# Searching crystals that contain hafnium for a chosen mean nearest-neighbour distance

The task is to find, among 10 crystals that contain hafnium, a crystal whose mean nearest-neighbour distance is 2.156 Å, to within 0.020 Å. Each candidate is calculated in turn with r2SCAN in the unnamed code.

The following table lists the candidates together with their mean atomic mass, which is already known.

```
candidate    structure  mean atomic mass (u)
HfIr3       Cu3Au type                 188.8
HfSi2             Cmcm                  78.2
SrCaHf2O6         Cmmm                  58.1
HfTa2Nb2N5      I4/mmm                  79.6
HfWSi             Ima2                 130.1
HfCo4Ge6         I-42m                  77.3
CaMgHf2P4       P4/mmm                  68.2
HfTa             P-3m1                 179.7
ZrHfTi2Si4         P-1                  59.7
Zr2Hf4C3N3          Cm                  81.2
```

In earlier results for crystals that contain hafnium, the mean atomic mass and the mean nearest-neighbour distance have mostly risen together, so that a higher mean atomic mass usually means a larger mean nearest-neighbour distance. We follow this pattern when choosing the next candidate.

1. We begin with HfTa. Its mean nearest-neighbour distance comes out as 3.027 Å.
2. Too high. SrCaHf2O6, with a lower mean atomic mass of 58.1 u, comes next. It yields 2.166 Å.

This matches the target within the tolerance, so this crystal is the one we were looking for.